**Tuning the volume per atom of Al2Ru (Fddd) by biaxial strain in the (100) plane**

The aim is to find the biaxial strain in the (100) plane that brings the volume per atom of Al2Ru (Fddd) to 13.571 Å³, to within 0.020 Å³. Calculations use r2SCAN in VASP. Any run has to use one of -1, -0.5, 0, +0.5 and +1 %.

At 0 %, the first result is 13.730 Å³. So far the result is too high. Given that stretching a crystal usually gives it more volume, -0.5 % is the natural next step, and it gives 13.627 Å³.

Drawing a straight line through the last two points puts the target near -0.77 %. We run the closest available setting, -1 %, and get 13.525 Å³. Among the available settings, none meets 13.571 Å³ within the tolerance. The two neighbours -1 % and -0.5 % enclose it, with -1 % closest at 13.525 Å³. Linear interpolation between their results gives about -0.77 %.